## The band gap of crystals of space group P-42_1m and a search for a target value

Here we search 11 crystals of space group P-42_1m for a band gap of 1.1 eV. The tolerance is 0.1 eV. We calculate one candidate after the other with r2SCAN in VASP 6.6.1.

Earlier calculations give the mean nearest-neighbour distance of each candidate. Here they are.

| candidate | mean nearest-neighbour distance (Å) |
|---|---|
| TaWO4 | 2.00 |
| BaTeS2 | 2.66 |
| HfGeO4 | 1.93 |
| ZrHfO4 | 2.08 |
| HfSnO4 | 2.07 |
| BaSe3 | 2.63 |
| GaAgTe2 | 2.81 |
| YAgTe2 | 2.93 |
| AlAgTe2 | 2.78 |
| Na2SrSiS4 | 2.39 |
| HfSiO4 | 1.83 |

We can lean on earlier results for crystals of space group P-42_1m. In those, crystals with a larger mean nearest-neighbour distance mostly had a smaller band gap. The choice follows this trend. First up is HfGeO4, with a band gap of 3.2 eV. Too high. The next candidate should have a larger mean nearest-neighbour distance. We choose Na2SrSiS4, whose mean nearest-neighbour distance is 2.39 Å, and get 3.4 eV. For Na2SrSiS4, the value went the wrong way. The rule of thumb did not hold here. The mean nearest-neighbour distance is only part of the story, so we continue. We are above the target. So we look for a larger mean nearest-neighbour distance. YAgTe2, at 2.93 Å, gives 1.1 eV. This is the crystal we were looking for.